The question here is which of the 12 crystals that contain tin comes to a volume per atom of 19.9 Å³, to within 0.9 Å³. Calculations are done one candidate at a time, with PET-OMat-S in UPET. The mean atomic mass of each candidate is already known and is listed below.

```
candidate,structure,mean atomic mass (u)
CdSnTeSe,P3m1,109.42
Si3Sn2C3,Cm,44.71
Zr3Ta3Sn4,Amm2,129.14
La2CoSnO6,Fm-3m,55.15
SnClF,P4/nmm,57.72
Sn2SeS,R-3m,87.11
SnAs,rock salt,96.82
Si2Ge4SnPb,I-4,84.07
Si7Sn,Cm,39.41
CsSnBrCl2,P4/mmm,80.48
Ge4Sn3Te7,C2/m,109.99
HfSn3O8,C2/m,55.22
```

Among crystals that contain tin, a higher mean atomic mass has mostly gone with a larger volume per atom in earlier results. The search used this as a guide. First candidate: La2CoSnO6, 13.2 Å³. With the result too low, the next choice is Si2Ge4SnPb, which has a higher mean atomic mass (84.07 u). The calculation gives 26.2 Å³. Taking the last two results as points on a straight line places the target at a mean atomic mass near 70.05 u. With 80.48 u, CsSnBrCl2 is the nearest remaining candidate. It gives 37.5 Å³. CsSnBrCl2 did not follow the expected tendency and moved away from the target, so mean atomic mass is only a partial guide. Further candidates follow. To bring the value down, a candidate with a lower mean atomic mass is needed. HfSn3O8, whose mean atomic mass is 55.22 u, gives 12.7 Å³. On a linear estimate the target corresponds to a mean atomic mass of about 62.55 u. Among those left, SnClF lies closest with 57.72 u. Its result is 20.3 Å³. That matches 19.9 Å³ closely enough, so the search stops after five runs.